Candidates from a set of 11 films that contain oxygen are calculated in turn, with PBEsol in GPAW, until one has an electron affinity within 0.100 eV of 4.254 eV. Earlier calculations provide the following band gap for the candidates.

| candidate | crystal structure | film | band gap (eV) |
|---|---|---|---|
| TiGeO4(001) | P2_1/c | 4.9 Å | 2.4 |
| In2O3(100) | Pbcn | 16.0 Å | 0.9 |
| Mg5Zn3Cu2O10(11-20) | – | 8 Å, Cu at the surface | 0.2 |
| HfGeO4(100) | I-4m2 | 7.7 Å | 2.8 |
| MgZn3O4(11-20) | P3m1 | 8.1 Å | 1.7 |
| Sr2MgB2O6(100) | C2/m | 11.8 Å | 3.5 |
| GeO2(10-11) | P3_121 | 3.4 Å | 0.9 |
| SrZrO3(100) | Pnma | 11.6 Å | 3.6 |
| Bi2SO2(101) | I4/mmm | 7.3 Å | 2.0 |
| HfMoO5(100) | Pmn2_1 | 7.7 Å | 1.9 |
| Mg2Pt3O8(0001) | R-3m | 9.7 Å | 1.7 |

For films that contain oxygen, earlier results indicate that the electron affinity is mostly smaller where the band gap is larger. This serves as a guide. The calculation for Mg5Zn3Cu2O10(11-20), the first candidate, yields 4.534 eV. This is too high, so a crystal with a larger band gap is next: In2O3(100), with 0.9 eV. It gives 5.000 eV. The value for In2O3(100) went against the rule of thumb, away from the target. This shows that the band gap does not account for everything. The search carries on. A value above the target calls for a larger band gap. The choice is MgZn3O4(11-20), whose band gap is 1.7 eV, and its result is 4.219 eV. This crystal is the one sought, and the search ends.